Among 16 crystals that contain fluorine, we look for one whose maximum zone-centre phonon frequency without LO shift comes to 277.10 cm⁻¹, with a tolerance of 10.00 cm⁻¹. We compute the maximum zone-centre phonon frequency without LO shift candidate by candidate, using SevenNet-0 in SevenNet 0.13.0. The following table shows the mean nearest-neighbour distance of the candidates, which earlier calculations provide.

```
candidate	structure	mean nearest-neighbour distance (Å)
ScTaN2F2	P-4m2	2.014
NaInF4	R-3m	2.205
Sb2POF	P4/nmm	2.467
SrF2	fluorite	2.540
LiAgF2	P4/mmm	2.322
NaCo5O3F5	Cm	1.996
Sr3HfF10	Pmmm	2.320
LiHg5O3F5	R3m	2.160
MgF2	fluorite	2.170
Li2TaNbP2F2	P-6m2	2.249
Ca2PbF6	P-3m1	2.390
PdF2	rutile	2.145
Ca2BeF6	Immm	1.932
Sr2ClF3	R3m	2.535
NiF2	rutile	2.026
RePbF6	R-3m	2.071
```

Among crystals that contain fluorine, a larger mean nearest-neighbour distance mostly goes with a lower maximum zone-centre phonon frequency without LO shift, according to earlier results. This guides which candidate I pick next.

1. The search opens with Sr2ClF3, which gives 314.86 cm⁻¹.
2. Since the last value is too high, the next candidate is SrF2, with a larger mean nearest-neighbour distance of 2.540 Å. We obtain 272.95 cm⁻¹.

That is close enough to 277.10 cm⁻¹, and the search ends with this crystal.